Calculations with UPET at the PET-MAD-S 1.6 level were carried out candidate by candidate to find which of 10 crystals with the zinc-blende structure that contain carbon has a density of 3.646 g/cm³ within 0.300 g/cm³. For every candidate, the mean atomic mass was available beforehand and is given below.

```json
[
  {"candidate": "TiC", "mean atomic mass (u)": 29.94},
  {"candidate": "TaC", "mean atomic mass (u)": 96.48},
  {"candidate": "WC", "mean atomic mass (u)": 97.93},
  {"candidate": "HfC", "mean atomic mass (u)": 95.25},
  {"candidate": "MoC", "mean atomic mass (u)": 53.98},
  {"candidate": "SiC", "mean atomic mass (u)": 20.05},
  {"candidate": "SnC", "mean atomic mass (u)": 65.36},
  {"candidate": "ZrC", "mean atomic mass (u)": 51.62},
  {"candidate": "NbC", "mean atomic mass (u)": 52.46},
  {"candidate": "GeC", "mean atomic mass (u)": 42.32}
]
```

For crystals with the zinc-blende structure that contain carbon, earlier results indicate that the density is mostly higher where the mean atomic mass is higher. We use this to guide the choice.

A first calculation for SiC gives 3.217 g/cm³. As the result is too low, TiC was taken next because of its higher mean atomic mass, 29.94 u, and it gives 3.791 g/cm³. The search therefore ends with this crystal, which is the one that was sought.